### Finding the biaxial strain in the (001) plane that gives InAuPdPt (Pmm2) a target volume per atom

At which biaxial strain in the (001) plane does the volume per atom of InAuPdPt (Pmm2) come to 17.425 Å³, within 0.020 Å³? Calculations with PET-OMat-S in UPET answer this. At present, the runs are limited to -1, -0.5, 0, +0.5 and +1 %.

First, at 0 %: 17.247 Å³.

So far the result is too low, and stretching a crystal usually gives it more volume. This points to +0.5 % as the next setting. It gives 17.327 Å³.

A linear estimate from the previous two runs gives about +1.11 %. Next comes +1 %, the nearest available setting, with 17.412 Å³.

This is within the tolerance, so the search ends here.